This page tracks a search among 11 crystals that contain indium. The goal is a volume per atom of 25.8 Å³, give or take 0.6 Å³. Candidates are calculated one by one with PET-OMat-S in UPET 0.3.1. The table below gives the known mean atomic mass of each candidate.

```
candidate    structure  mean atomic mass (u)
Sc2AlInN4           Cm                  36.0
InPd6Sn          Fm-3m                 109.0
Ga5In3N8          P3m1                  50.3
AlGa2In2As5        R3m                  77.1
YScIn2N4            C2                  52.4
Zr2AlInN4         Cmmm                  47.5
InNi6Bi           Pmm2                  84.5
AlGa2InSb4        P3m1                  96.0
ScInN2          Pmc2_1                  46.9
AlGa3In2N6          Cm                  45.8
Sc5In2N7         I-4m2                  39.5
```

In earlier results for crystals that contain indium, candidates whose mean atomic mass is higher mostly have a volume per atom that is larger. We rely on this when choosing.

The first candidate is AlGa2InSb4. Its volume per atom comes out as 31.7 Å³. The result is above the target. The next candidate should have a lower mean atomic mass. We take AlGa2In2As5, whose mean atomic mass is 77.1 u, and get 26.1 Å³. This crystal matches the target within the tolerance. The search is done.